## The pressure at which Si2SnCO8 (C2) reaches a given lattice parameter c

This part of the data set asks at which pressure the lattice parameter c of Si2SnCO8 (C2) reaches 7.10 Å, within 0.01 Å. The answer comes from calculations with SevenNet-l3i5 in SevenNet 0.13.0. Within this data set, results can only be looked up at 0, 2, 4 and 6 GPa.

Starting at 6 GPa, the calculation gives 7.01 Å. The current value is too low, and pressure usually shortens the lattice parameters. The search therefore moves to 4 GPa, which gives 7.02 Å.

The direction was right, but the step was too short. The next run, at 0 GPa, gives 7.12 Å. One of the runs at 0 GPa and 4 GPa is above the target and the other below, so 2 GPa is tried next. It gives 7.05 Å. Between the neighbouring settings 0 GPa and 2 GPa, the result passes through the target of 7.10 Å. Neither of the two results is within the tolerance, however, so no setting is accepted. The closest result comes from 0 GPa and is 7.12 Å. A linear estimate places the target at about 0.6 GPa.